At what share of Sr replaced by Ca does the lattice parameter c of Sr2LiPt (Cm) come to 8.14 Å, within 0.04 Å? I answered this with PET-OMat-S calculations in UPET. For this part of the report, the only settings that could be modelled were 0, 33.3, 50, 83.3 and 100 %.

Starting at 50 % gives a value of 7.76 Å.

As the value is too low and the right direction is not yet known, the next run was at 33.3 %. It gives 7.93 Å.

A linear estimate from the last two runs puts the target at roughly 13 %, so the next run was at 0 %, the closest setting available. It gives 8.13 Å.

As this falls within the tolerance, no further runs were needed.